## A set formation energy sought among crystals of space group Fddd

Calculations with PBEsol in GPAW 26.7.0 were run on 13 crystals of space group Fddd, one at a time, to find one whose formation energy reached -0.3405 eV/atom within 0.0500 eV/atom.

The mean atomic mass of each candidate was already known:

```
candidate  mean atomic mass (u)
TiGe2                      64.4
WSi2                       80.0
Cd2Co                      94.6
Na2SO4                     20.3
K2Pd3Se4                   79.3
HfSi2                      78.2
Mg2Nb                      47.2
K2VAgSe4                   69.1
AgAuS                     112.3
ZrSi2                      49.1
K2VAgTe4                   93.4
Ga2Ru                      80.2
K2VAgS4                    45.7
```

Guide for the choice: in earlier results for crystals of space group Fddd, those with a higher mean atomic mass mostly also had a higher formation energy.

1. First candidate: Na2SO4. Its formation energy came out as -1.8789 eV/atom.
2. To bring the value up toward the target, a higher mean atomic mass was tried: WSi2, at 80.0 u, which gave -0.3201 eV/atom.

That matched the target of -0.3405 eV/atom within the tolerance, and the search among crystals stopped here.